The task is to find, among 8 crystals that contain zirconium, one whose band gap is 0.783 eV to within 0.100 eV. Each candidate is calculated in turn with LDA in SIESTA 5.4.2. Before these calculations, the structures were relaxed with a different method, PBE. The mean atomic mass is already known for every candidate, as listed below.

```
candidate    structure  mean atomic mass (u)
ZrHfGe2O8         C222                    45
ZrTiSi2O8        I-4m2                    27
ZrFe2PbO6           R3                    51
ZrO2          I4_1/amd                    41
Ba2ZrHfS3O3       Cmmm                    69
Zr2VMoN4          P4mm                    48
Sr2ZrPbO6       P4/mmm                    57
Zr2HfCN2          C2/c                    67
```

Earlier calculations on crystals that contain zirconium show that the band gap mostly decreases as the mean atomic mass increases. This rule, which we apply only to crystals that contain zirconium, guides the choice.

We start with Zr2HfCN2. The calculation gives 0.000 eV. Since the value is too low, we look for a lower mean atomic mass. Sr2ZrPbO6, at 57 u, gives 0.373 eV. A straight line through the last two results puts the target at a mean atomic mass of about 46 u. Of the remaining crystals, ZrHfGe2O8 comes nearest (45 u), and it gives 2.545 eV. From a straight line through the last two results we estimate a mean atomic mass of 55 u. The nearest candidate left is ZrFe2PbO6, with 51 u, giving 0.756 eV. That matches the target of 0.783 eV, and the search is complete.